At what biaxial strain in the (0001) plane does the density of Si3N4 (P6_3/m) come to 3.25 g/cm³, within 0.01 g/cm³? Calculations with PET-MAD-S 1.6 in UPET 0.3.1 answer this. Results are available solely for -1.5, -0.75, 0, +0.75 and +1.5 %.

The search starts at 0 %, with 3.20 g/cm³. The value so far is too low. Since stretching a crystal usually lowers its density, the next run uses -0.75 %, which gives 3.24 g/cm³. As this lies within the tolerance, no further runs are needed. The search took two runs.